### Searching among crystals that contain tungsten for a given volume per atom

Among 12 crystals that contain tungsten, the search is for a crystal with a volume per atom of 15.94 Å³, within 0.20 Å³, and the candidates are taken one by one and calculated with SevenNet-0 using SevenNet.

The mean atomic mass of each candidate is already known and is listed in the table below.

| candidate | structure | mean atomic mass (u) |
|---|---|---|
| TiW2N3 | P-6m2 | 76.26 |
| TaWN2 | P-3m1 | 98.20 |
| W3Mo2C5 | P-6m2 | 80.35 |
| WMo | CsCl type | 139.90 |
| CoCuW2 | P4/mmm | 122.54 |
| HfWN2 | P-6 | 97.59 |
| Zr2TaWSi4 | Pm | 82.45 |
| Re2WMo5 | P-4m2 | 129.50 |
| NbW2Mo | P2/m | 139.13 |
| Hf4WC5 | R-3m | 95.79 |
| CuIrWMo | Pmm2 | 133.89 |
| CuW | R-3m | 123.69 |

For crystals that contain tungsten, earlier results indicate that a higher mean atomic mass mostly comes with a larger volume per atom. This relation is used to direct the search.

1. The first crystal calculated is CuIrWMo, which gives 14.47 Å³.
2. The result is too low, so a candidate with a higher mean atomic mass is needed, and WMo, at 139.90 u, gives 16.07 Å³.

It follows that this is the crystal being looked for, found after two runs.